## Effect of pressure on the mean nearest-neighbour distance of KLaHfTiO6 (F-43m)

Target: a mean nearest-neighbour distance of 2.109 Å for KLaHfTiO6 (F-43m), within 0.001 Å. Setting varied: pressure. Method: PET-OMAD-S in UPET. Only the settings 0, 2, 4, 6 and 8 GPa can be used here, so any value in between has to be judged from these runs.

Starting at 0 GPa, we obtain 2.131 Å. At this point the result is too high. It is known that pressure usually brings the atoms closer together. Following that, the next run uses 2 GPa, and the value there is 2.123 Å.

A straight line through the last two runs reaches the target at about 5.5 GPa. The nearest available setting is 6 GPa, which gives 2.109 Å. This falls inside the tolerance, so no further runs are needed. In total the search took three runs.